# The share of Se replaced by S at which MgSe (NiAs type) reaches the target electronic permittivity

At which share of Se replaced by S does the electronic permittivity of MgSe (NiAs type) reach 5.795, within 0.040? Calculations with r2SCAN in the unnamed code are used to find out. Only the settings 0, 16.7, 66.7, 83.3 and 100 % can be computed.

At 66.7 %, the starting point, the result is 5.219. Since the value is too low and one run cannot indicate the direction, 100 % is tried next and gives 4.932. As the previous step went in the wrong direction, the next run is made on the other side, at 16.7 %. It gives 5.665. By a linear estimate from the two most recent runs, the target lies at about 2 %. At 0 %, the nearest available setting, the result is 5.818. This is within the tolerance, and the search ends.